The problem is to find which of 12 crystals of three elements has an elastic constant C33 of 71.67 GPa, within 10.00 GPa. The elastic constant C33 is calculated with PET-MAD-S 1.6 in UPET, for one candidate at a time.

Earlier work has established the mean nearest-neighbour distance of all candidates. The values are as follows.

```
candidate          mean nearest-neighbour distance (Å)
ZrTaN2 (P-6m2)                                  2.2253
K2LiAs (P6_3/mmc)                               3.1117
Mg2IBr3 (P-6m2)                                 2.6346
MgCuSe2 (P3m1)                                  2.4391
ScInTe2 (R-3m)                                  3.0488
Mg3SeS2 (I-4m2)                                 2.4790
TiRuC (P-62m)                                   2.2796
MgTi11Si8 (P4/m)                                2.5007
TiNb2C3 (P-3m1)                                 2.2119
Ga2InP3 (I-4m2)                                 2.4017
Na2Li3F5 (I4/mmm)                               1.9994
Ta6CN2 (P312)                                   2.1612
```

For crystals of three elements, earlier results indicate that the elastic constant C33 is mostly lower where the mean nearest-neighbour distance is larger. The choice of candidate is guided accordingly. We begin with Ga2InP3, for which the calculation gives 115.31 GPa. Since the value is too high, the next candidate should have a larger mean nearest-neighbour distance. We choose Mg3SeS2 (2.4790 Å), which gives 67.97 GPa. This meets the requirement, and the search is complete after two runs.